# Search among crystals that contain magnesium for a target minimum direct gap

Among 12 crystals that contain magnesium, I searched for one with a minimum direct gap within 0.10 eV of 1.46 eV, calculating the candidates one at a time with vdW-DF in SIESTA. The crystal structures come from an earlier relaxation with PBEsol. I already had the mean atomic mass for each candidate, as given below.

```
candidate            mean atomic mass (u)
Mg2FeH6 (Fm-3m)                      12.3
Mg4Sb2O (I4/mmm)                     51.0
MgZnSn2O4 (Pm)                       48.9
MgZnSn2O6 (Pm)                       42.3
MgHfTiO5 (Amm2)                      41.3
MgZnTe2 (P3m1)                       86.2
MgZnCd2O4 (Pm)                       47.3
MgCd4Te3Se2 (I-4m2)                 101.5
Mg3ZrHf2O9 (P4/mmm)                  44.3
MgZn3O4 (P3m1)                       35.6
Mg3CdF8 (Cmmm)                       28.1
Mg4ZnO5 (R-3m)                       24.3
```

For crystals that contain magnesium, earlier results indicate that a higher mean atomic mass mostly goes with a smaller value of minimum direct gap, and I chose the candidates with this in mind.

I started with MgHfTiO5, which gives 3.23 eV. Too high, so I looked for a higher mean atomic mass and took MgZnTe2 (86.2 u). The result is 1.62 eV. That is too high, so I turned next to a crystal with a higher mean atomic mass: MgCd4Te3Se2, whose mean atomic mass is 101.5 u. It gives 0.99 eV. Outcome of the search: no crystal found. Judging from the results and the rule I followed, the mean atomic mass of the wanted crystal should lie between 86.2 u and 101.5 u, yet no remaining candidate has a value there. Closest result: MgZnTe2, 1.62 eV.